## Matching a target change in volume per atom within scandium-doped crystals that contain oxygen

Which of these 10 scandium-doped crystals that contain oxygen has a change in volume per atom of 2.353 %, within 0.100 %? I calculate the change in volume per atom one candidate at a time, with PET-OMat-S in UPET.

Earlier calculations give the distance to the site's neighbours of each candidate:

```
candidate,crystal structure,defect,mean distance to neighbours (Å)
Ba2ZrSnO6,P4/mmm,"Sc-doped, cell of 30 atoms",2.814
MgO2,R-3m,"Sc-doped, cell of 24 atoms",2.131
Ba2ZrHfO6,P4/mmm,"Sc-doped, cell of 40 atoms",2.138
MgAlInO4,R3m,"Sc-doped, cell of 28 atoms",2.013
LiLa2FeO6,R-3,"Sc-doped, cell of 40 atoms",2.495
Ba2SrTi3O9,Amm2,"Sc-doped, cell of 30 atoms",2.116
TiO2,I4_1/amd,"Sc-doped, cell of 30 atoms",2.081
TiGeO4,Cmmm,"Sc-doped, cell of 24 atoms",2.077
ZrHfO4,P2_1,"Sc-doped, cell of 24 atoms",2.197
CaAl2O4,P2_1/m,"Sc-doped, cell of 28 atoms",2.371
```

Among scandium-doped crystals that contain oxygen, a larger distance to the site's neighbours has mostly gone with a smaller change in volume per atom in earlier results. This guides my choice.

The first calculation, for Sc-doped TiO2, gives 2.005 %.

That is below the target. Next is Sc-doped MgAlInO4, with a smaller distance to the site's neighbours of 2.013 Å. Result: 2.749 %.

A linear estimate gives a distance to the site's neighbours of about 2.049 Å. Among the remaining candidates, Sc-doped TiGeO4 is closest with 2.077 Å. It gives 2.378 %.

That is the crystal sought. I needed three runs to find it.